Among 13 crystals of space group Cm, a crystal is sought with a minimum optical phonon frequency of 25.4 cm⁻¹, within a tolerance of 4.0 cm⁻¹. The minimum optical phonon frequency of each candidate is calculated in turn with PET-OMat-S+D3(BJ), using UPET 0.3.1. Earlier calculations provide the bulk modulus for every candidate, as given in the following table.

\begin{tabular}{lr}
\hline
candidate & bulk modulus (GPa) \\
\hline
AlGa4As4P & 69.9 \\
AlGa2As3 & 68.7 \\
Hf2SnSe3S3 & 38.9 \\
SiGeSnN4 & 220.4 \\
Cd5HgSeS5 & 56.6 \\
Si7SnC8 & 202.1 \\
AlGaIn3Sb5 & 44.9 \\
WMoO4 & 103.1 \\
Ga2In2Se3S & 29.4 \\
ZrTi2VO8 & 160.8 \\
AlGa4As5 & 67.8 \\
In8Te2Se3S3 & 26.4 \\
AlIn4Sb2P3 & 54.9 \\
\hline
\end{tabular}

Among crystals of space group Cm, a higher bulk modulus has in earlier results mostly gone together with a higher minimum optical phonon frequency. The search draws on this tendency.

The first calculation, for Ga2In2Se3S, gives a minimum optical phonon frequency of 41.5 cm⁻¹. Being too high, this value points to a crystal with a lower bulk modulus. In8Te2Se3S3, with 26.4 GPa, is calculated next and gives 26.6 cm⁻¹. Accordingly, this is the crystal that was looked for, and no further candidates need be examined.